This section seeks, among 9 crystals that contain lanthanum, a crystal whose density of states near the Fermi level equals 0.443 states/eV per atom to within 0.010 states/eV per atom, with each candidate calculated in turn using revPBE as implemented in SIESTA 5.4.2. Before these calculations were carried out, the crystal structures had been relaxed with a different method, PBE. Each candidate's mean atomic mass is available beforehand and is given in the following table.

| candidate | mean atomic mass (u) |
|---|---|
| La2MnCoO6 (Fm-3m) | 49 |
| La2ScTiO6 (P4/mmm) | 47 |
| LaNiHgSi (Cmmm) | 107 |
| LiLa2NiSb4 (P-4m2) | 104 |
| LaMn2Si2 (I4/mmm) | 61 |
| LaIrGe3 (I4mm) | 110 |
| La2Sb (I4/mmm) | 133 |
| LaB5P (P4mm) | 32 |
| La2TiFeO6 (P4/mmm) | 48 |

Among crystals that contain lanthanum, a higher mean atomic mass has mostly gone together with a higher density of states near the Fermi level in earlier results, which provides a guide for the search.

1. The search begins with LaMn2Si2, whose density of states near the Fermi level comes out as 0.622 states/eV per atom.
2. Since this is too high, a crystal with a lower mean atomic mass is taken next: La2ScTiO6, with a mean atomic mass of 47 u, which gives 0.446 states/eV per atom.

This crystal is therefore the one that was sought, and the search ends here.